For Ga2S3 (Imm2) we are looking for the pressure that gives a volume per atom of 18.333 Å³, with a tolerance of 0.100 Å³. The calculations use LDA in VASP 6.6.1. The list of possible settings is short: 0, 2, 4 and 6 GPa. Nothing outside that list can be run.

We begin at 0 GPa, which gives 20.370 Å³. Here the physics tells us where to go: pressure lowers the volume per atom. Our value is too high, so we step to 4 GPa and get 18.872 Å³.

From the last two runs, a linear estimate says about 5.4 GPa. We go to 6 GPa, as close as we can get, and the result is 18.339 Å³. This result is close enough to the target of 18.333 Å³, which ends the search.